**Biaxial strain in the (001) plane and the mean nearest-neighbour distance of PtSb2 (Pa-3)**

Target: a mean nearest-neighbour distance of 2.662 Å for PtSb2 (Pa-3), within 0.003 Å. Variable: biaxial strain in the (001) plane. Method: HSE06 in the unnamed plane-wave code. Runs can be made only at -2.25, -1.5, -0.75 and 0 %. Settings in between cannot be run.

A first calculation at 0 % yields 2.681 Å. Because stretching a crystal usually moves its atoms apart and the current value is too high, the next setting to try is -0.75 %. This yields 2.667 Å.

The last step went the right way but not far enough. The next run is at -1.5 %, further on. It gives 2.653 Å. No setting meets the tolerance. -1.5 % and -0.75 % are neighbouring settings. The target 2.662 Å lies between their results, but neither result is close enough. The closer one is -0.75 %, with 2.667 Å. A straight line between the two results reaches the target at about -1.02 %.